The question was which of 12 crystals that contain magnesium had a band gap of 4.4 eV, within 0.3 eV. It was answered by DD-r2SCANH calculations in the unnamed plane-wave code, one candidate after another. The structures used here had first been relaxed with r2SCAN. The mean atomic mass of every candidate was already known and is listed below.

```
candidate,mean atomic mass (u)
MgO (CsCl type),20.2
MgSnO3 (R-3),38.2
MgGeO3 (R-3),29.0
MgSiO3 (Cmcm),20.1
Mg4BeSe5 (I-4),50.1
MgSiP2 (I-42d),28.6
MgHfN2 (I4_1/amd),57.7
MgCd2Te3 (Imm2),105.3
MgCd2Se3 (Cc),81.0
La2MgGeO6 (R-3),47.1
Mg2TiGeO6 (C2/m),26.5
MgO (rock salt),20.2
```

Earlier results for crystals that contain magnesium showed that those with a higher mean atomic mass mostly had a smaller band gap. This guided the choice of candidates. The search began with MgCd2Se3, whose band gap came out as 2.7 eV. The result was below the target, and the next candidate was chosen with a lower mean atomic mass. This was MgHfN2 (57.7 u), which gave 2.0 eV. The result for MgHfN2 moved away from the target, against the rule of thumb, so the mean atomic mass was not all that mattered. The search continued. To raise the value, a lower mean atomic mass was needed. MgGeO3, with a mean atomic mass of 29.0 u, came next and gave 7.6 eV. The straight line through the two latest results met the target at a mean atomic mass of about 45.4 u, and La2MgGeO6, at 47.1 u, was the nearest candidate left. It gave 6.9 eV. To bring the value down, a higher mean atomic mass was needed. Mg4BeSe5, with a mean atomic mass of 50.1 u, came next and gave 4.6 eV. This was the crystal that had been looked for, and the search ended after five runs.